For ZnHgS2 (P3m1), which strain along [0001] under uniaxial stress gives a uniaxial stress of −0.8 GPa? A result within 0.1 GPa counts. We find out with PET-MAD-S 1.6 in UPET. Keep the available settings in mind. They are -1.6, -0.8, +0.8 and +1.6 %, and nothing in between.

We start at +1.6 %. The result is 1.4 GPa.

With the value too high, we look to what we know: more stretching needs more tensile stress. This points to +0.8 %, which gives 0.7 GPa.

Draw a straight line through the last two results. It hits the target near −0.91 %. We run at −0.8 %, the closest setting we have, and get −0.8 GPa.

That falls within the tolerance. We are done after three runs.

The following table sums up the runs. Rows follow the order in which they were made.

```
strain (%)  uniaxial stress (GPa)
1.6                           1.4
0.8                           0.7
−0.8                         −0.8
```